Which of 12 crystals that contain sulfur has a density of 4.3 g/cm³, within 0.1 g/cm³? To answer this, the density was calculated one candidate at a time using LDA in GPAW. Since the mean atomic mass is already available for every candidate, it is given in the following table.

| candidate | structure | mean atomic mass (u) |
|---|---|---|
| GeSeS | I2_12_12_1 | 61.22 |
| RbYS2 | R-3m | 59.62 |
| GaGeBiS4 | I-4m2 | 68.51 |
| CuBS2 | I-42d | 34.62 |
| BeCdSeS | R3m | 58.11 |
| PdS | P4_2/mmc | 69.24 |
| BaSnS2 | R-3m | 80.04 |
| In2Ag2Se3S | C2 | 89.29 |
| InHgS | P4/mmm | 115.82 |
| AlAuS2 | R-3m | 72.02 |
| CdAu2SnS4 | I-42m | 94.16 |
| CdHgS2 | P-4m2 | 94.28 |

Among crystals that contain sulfur, previous results suggest that when the mean atomic mass is higher, the density is mostly higher too, so this relation was used to select candidates.

1. The first calculation was done for InHgS, and the result is 7.4 g/cm³.
2. This is too high, so the next candidate should have a lower mean atomic mass: BeCdSeS, with a mean atomic mass of 58.11 u, which gives 4.8 g/cm³.
3. The value is above the target, so the search moves to a candidate with a lower mean atomic mass. This is CuBS2, whose mean atomic mass is 34.62 u, and it gives 4.3 g/cm³.

Since this result lies within the tolerance, this crystal is the one being looked for, and the search was complete after three runs.